Search for SiC (zinc blende): at what pressure is the volume per atom equal to 10.253 Å³, within 0.020 Å³? Each run is a PBEsol calculation in Quantum ESPRESSO. Runs are available only at 0, 2, 4 and 8 GPa.

The search starts at 4 GPa. The result is 10.154 Å³. Current value: too low. It is known that pressure lowers the volume per atom. That points to 0 GPa, which gives 10.332 Å³.

By a straight line through the last two results, the target lies near 1.8 GPa. So the next run is at 2 GPa. It gives 10.241 Å³. This is within the tolerance. The search ends.